Screening point defects in crystals that contain aluminium by substitution energy

Here we go through 12 point defects in crystals that contain aluminium, calculating the substitution energy of one at a time with r2SCAN in the unnamed plane-wave code, until one reaches 2.207 eV within 0.200 eV.

The table below lists the change in volume per atom of each candidate, taken from earlier calculations.

```
candidate  crystal structure                      defect  change in volume (%)
LaAlO3                  R-3c  Er-doped, cell of 40 atoms                  −0.9
GaAlAs2                 P3m1  Sn-doped, cell of 48 atoms                   1.6
AlInIr6               P4/mmm  Pd-doped, cell of 32 atoms                   0.1
AlB2                  P6/mmm  Si-doped, cell of 24 atoms                   0.7
AlAs             zinc blende  Li-doped, cell of 32 atoms                   0.4
Al2Ru                 I4/mmm  Ge-doped, cell of 48 atoms                   0.1
AlSb             zinc blende  Pb-doped, cell of 54 atoms                   1.3
Zr2Al4C5                R-3m   B-doped, cell of 33 atoms                   1.4
Al2O3                   C2/m  Ge-doped, cell of 60 atoms                   1.1
AlRu               CsCl type  Pd-doped, cell of 32 atoms                   0.2
TaNb3Al12               P2/m  Ge-doped, cell of 32 atoms                   0.0
AlCuS2                 I-42d  Pb-doped, cell of 32 atoms                   3.5
```

In earlier results for point defects in crystals that contain aluminium, a larger change in volume per atom usually came with a higher substitution energy. The search makes use of this.

We start with Ge-doped TaNb3Al12, which gives 0.745 eV. The result is below the target. Next is Si-doped AlB2, with a larger change in volume per atom of 0.7 %, which gives 2.267 eV. That meets the target: Si-doped AlB2, with 2.267 eV, found after two runs.